We want to find, among 15 crystals that contain tin, a crystal whose minimum direct gap is 2.06 eV, allowing 0.10 eV. The minimum direct gap is calculated for one candidate after another with r2SCAN in VASP. The structures used here were not relaxed with the same method. They had been relaxed earlier with r2SCAN+D3(BJ).

For every candidate we already have the mean atomic mass, and the table gives it.

| candidate | mean atomic mass (u) |
|---|---|
| SnH9C3I (P2_1/m) | 21 |
| TiSn2S6 (C2/m) | 53 |
| SnO (Cmce) | 67 |
| TiSn2SeS5 (P3m1) | 58 |
| ZrSnSe2S2 (P3m1) | 72 |
| SnO2 (CdI2 type) | 50 |
| SnPBr (P3m1) | 77 |
| Sn3Se4S2 (C2/m) | 82 |
| SnF4 (C2/c) | 39 |
| PtSn2Se5S (Cm) | 95 |
| SnSeS (P2_1/m) | 77 |
| ZnSn3O4 (Pmm2) | 61 |
| SnPbI6 (R3) | 136 |
| SnS2 (CdI2 type) | 61 |
| MgSnO2 (P2_1/m) | 44 |

For crystals that contain tin, earlier results suggest that where the mean atomic mass is higher, the minimum direct gap is mostly smaller. That points us toward the next candidate.

1. The search begins with SnF4, whose minimum direct gap turns out to be 4.04 eV.
2. That is too high, so we turn to a crystal with a higher mean atomic mass: Sn3Se4S2, whose mean atomic mass is 82 u. It gives 1.13 eV.
3. From a linear estimate based on the last two results, the target lies at a mean atomic mass of about 68 u. The nearest remaining candidate, SnO with 67 u, gives 2.08 eV.

That matches the target of 2.06 eV, so this crystal is the one sought.